For MgZn3S4 (Pmm2), which biaxial strain in the (001) plane gives a minimum direct gap of 2.12 eV, within 0.01 eV? I find out by running PBE calculations in VASP. You can choose among 0, +1, +2 and +3 %, since these are the settings at which runs can be done.

I start at 0 % and get 2.27 eV. My first run already used a setting at one end of the range, and its value came out too high. That leaves only settings on one side, so I try +1 % next. It gives 2.20 eV. By a straight line through the two most recent points, the target lies at about +2.1 %. At +2 %, the closest setting I can use, I get 2.12 eV. That is close enough to 2.12 eV, and the search ends.